Calculations with PBEsol in Quantum ESPRESSO 7.5 were used to find at which biaxial strain in the (001) plane the density of BaSrCd4Si4 (Cm) came to 5.693 g/cm³, within 0.010 g/cm³. The settings open to the runs were limited to 0, +1, +2 and +3 %.

The starting point was 0 %, where the value came out as 5.772 g/cm³.
The last value was too high. The next setting, +1 %, was taken from the side indicated by the fact that stretching a crystal usually lowers its density, and the run gave 5.691 g/cm³.
The result matched the target of 5.693 g/cm³ within the tolerance, and no further runs were made.